My aim was a crystal with an effective hole mass of 0.7 mₑ, within 0.1 mₑ, chosen from 8 crystals of three elements. I calculated each candidate's effective hole mass in turn with SCAN in VASP 6.6.1.

Earlier calculations already give the band gap of each candidate, and I have collected them in the table below.

```
candidate     structure  band gap (eV)
GaB3P4            P-43m           0.71
Nb2Pb4O9          P-3m1           2.60
TlReS4         I4_1/amd           0.82
ScAuGe     half-Heusler           0.53
In2AsP           Pmn2_1           0.44
B5SbAs4             R3m           0.81
ScAl3O6              Cm           4.89
ZrSiO4           Pmn2_1           3.07
```

Among crystals of three elements, earlier results suggest that a larger band gap mostly goes with a larger effective hole mass. That gave me a way to choose.

The search opens with ZrSiO4, whose effective hole mass turns out to be 1.8 mₑ. The value is too high, so the next candidate has a smaller band gap: TlReS4, at 0.82 eV, giving 0.7 mₑ. That value is what I was looking for, so the search ends with this crystal.